The task in this entry is to find, among 12 crystals of space group R-3m, one whose longitudinal speed of sound is 3.56 km/s within 0.10 km/s. Each candidate is calculated separately with PET-OMAD-S in UPET 0.3.1. The following table collects the mean nearest-neighbour distances of the candidates, taken from earlier calculations.

| candidate | mean nearest-neighbour distance (Å) |
|---|---|
| Al2SbP | 2.604 |
| ZrMoN2 | 2.200 |
| Zr2TaB6 | 2.024 |
| V2O3 | 1.758 |
| Hf5CN4 | 2.247 |
| Li3In2 | 2.823 |
| KYTe2 | 3.167 |
| KYS2 | 2.840 |
| Lu2ZrB6 | 2.064 |
| InTlS2 | 2.768 |
| KYSe2 | 2.959 |
| Bi4S3 | 2.866 |

For crystals of space group R-3m, earlier results show that a lower longitudinal speed of sound mostly comes with a larger mean nearest-neighbour distance. This guides my choice among the candidates. Hf5CN4 comes first and gives 5.87 km/s. Since the result lies above the target, I choose a candidate with a larger mean nearest-neighbour distance. It is Bi4S3 (2.866 Å), and the result is 2.79 km/s. A straight line through the last two results puts the target at a mean nearest-neighbour distance of about 2.711 Å. Of the candidates left, InTlS2 comes nearest with 2.768 Å, and it gives 3.54 km/s. This is the crystal I was looking for.